A target Young's modulus among crystals of space group P4/mmm that contain nitrogen

Which of 13 crystals of space group P4/mmm that contain nitrogen reaches a Young's modulus of 391.87 GPa, within 10.00 GPa, is settled by calculation. With PET-OMat-S in UPET, the candidates are treated one at a time.

The table below lists the formation energy of each candidate, as known from earlier calculations.

```
candidate,formation energy (eV/atom)
VWN2,-0.45
Ca6AsPN2,-1.08
ScAlN2,-1.44
Cu2PbPN,0.48
ZrGeN2,-0.57
ScTiN2,-1.86
ScAl2InN4,-0.83
TaVCN,-0.78
Lu5Y2GaN8,-1.61
YScN2,-1.80
ScInN2,-0.79
GaInN2,0.21
ScGaN2,-0.93
```

Among crystals of space group P4/mmm that contain nitrogen, a higher formation energy has mostly gone together with a lower Young's modulus in earlier results, and the search makes use of this. We begin with Cu2PbPN and obtain 47.01 GPa. The result lies below the target. We therefore turn to a crystal with a lower formation energy, namely Lu5Y2GaN8 (-1.61 eV/atom), and obtain 295.65 GPa. To bring the value up, we move to a lower formation energy and take ScTiN2, at -1.86 eV/atom. The calculation gives 389.59 GPa. ScTiN2 meets the target with 389.59 GPa, after three runs.